Aim: among 13 crystals of space group R-3m, find one with a maximum zone-centre phonon frequency without LO shift of 584 cm⁻¹, within 20 cm⁻¹. Candidates are calculated one by one with WC in SIESTA 5.4.2.

From earlier calculations, the candidates have the following bulk moduli:

| candidate | bulk modulus (GPa) |
|---|---|
| Sr2AsBr | 33 |
| KPb3 | 23 |
| ScInN2 | 190 |
| ZnPbS2 | 85 |
| CaPbF4 | 86 |
| ZnSnS2 | 79 |
| LuTeF | 66 |
| TiCuO2 | 170 |
| Pb2SO | 81 |
| Na4HgAs2 | 23 |
| Ta2Al3Co | 186 |
| In2BrCl | 24 |
| CoCu | 203 |

For crystals of space group R-3m, earlier results suggest that the maximum zone-centre phonon frequency without LO shift is mostly higher where the bulk modulus is higher, so the choice follows the bulk modulus. LuTeF comes first. Its maximum zone-centre phonon frequency without LO shift is 435 cm⁻¹. The result is too low. Next comes CaPbF4, whose bulk modulus is higher (86 GPa). It gives 331 cm⁻¹. Against the rule of thumb, CaPbF4 lands further from the target. The bulk modulus alone does not decide the result, and the search continues. To go up, the next choice is Ta2Al3Co, whose bulk modulus of 186 GPa is higher. It gives 563 cm⁻¹. Linear estimate: a bulk modulus of about 195 GPa. Nearest remaining candidate ScInN2 (190 GPa), result 576 cm⁻¹. This crystal is the one the search was looking for.